Finding the biaxial strain in the (010) plane that gives Al2O3 (Pna2_1) the wanted volume per atom

This page tracks a search: what biaxial strain in the (010) plane brings the volume per atom of Al2O3 (Pna2_1) to 8.996 Å³, to within 0.030 Å³? The calculations use PBE in VASP. We can run the calculations only at -2.4, -1.2, 0, +1.2 and +2.4 %.

We begin with 0 %, which gives 9.258 Å³.

The current value is too high. Physics tells us that stretching a crystal usually gives it more volume. On that basis we pick -2.4 % next and get 9.004 Å³.

With this result inside the tolerance, the search is complete.